For HgSiSeC (single layer), we search for the biaxial strain in its plane that brings the mean nearest-neighbour distance to 2.1112 Å, within 0.0030 Å. Each run uses PBE in GPAW 26.7.0. The available runs use 0, +1.5, +3 and +6 %, and nothing lies in between.

We start at +1.5 % and obtain 2.0975 Å. So far the value is too low. We know that stretching a crystal usually moves its atoms apart. This points to +3 % as the next setting, and it yields 2.1110 Å. This lies within the tolerance, so the search stops after two runs.